## Searching crystals of space group Im-3 for a target lattice parameter a

Which of 9 crystals of space group Im-3 has a lattice parameter a of 9.7273 Å, within 0.0100 Å? The lattice parameter a is calculated with r2SCAN in the unnamed code, one candidate at a time.

The mean atomic mass of each candidate is already known and is listed below.

| candidate | mean atomic mass (u) |
|---|---|
| LaOs4Sb12 | 138.9 |
| LaRu4P12 | 53.8 |
| EuOs4Sb12 | 139.6 |
| NaFe4Sb12 | 100.4 |
| NaCo4Sb12 | 101.2 |
| NiSb3 | 106.0 |
| IrBi3 | 204.8 |
| CaOs4Sb12 | 133.1 |
| RhSb3 | 117.0 |

Since earlier results for crystals of space group Im-3 show a higher mean atomic mass mostly going with a larger lattice parameter a, the mean atomic mass is used to guide the choice.

RhSb3 is calculated first. Its lattice parameter a is 9.3109 Å. The result lies below the target. The next candidate therefore has a higher mean atomic mass: EuOs4Sb12, at 139.6 u, which gives 9.3727 Å. This is below the target, and IrBi3 is chosen next for its higher mean atomic mass of 204.8 u. It yields 9.7261 Å. The crystal therefore meets the condition, and no further candidates need to be checked.